We want the biaxial strain in the (001) plane at which TiMoN2 (Imm2) has a mean nearest-neighbour distance of 2.1158 Å, give or take 0.0020 Å. The runs below use r2SCAN in VASP 6.6.1. You can't pick an arbitrary value here. Runs are possible only at -2.4, -1.6, -0.8 and 0 %.

The first run, at -0.8 %, gives 2.1401 Å. At this point the result is too high. The physics helps here: stretching a crystal usually moves its atoms apart. So -1.6 % is the sensible next step, and it returns 2.1275 Å. The linear estimate through the last two runs is about -2.34 %. Running the nearest setting, -2.4 %, gives 2.1153 Å. That meets the target within the tolerance, and the search ends here.

For reference, here are all the runs described above, in the order they were made:

```
strain (%)	mean nearest-neighbour distance (Å)
-0.8	2.1401
-1.6	2.1275
-2.4	2.1153
```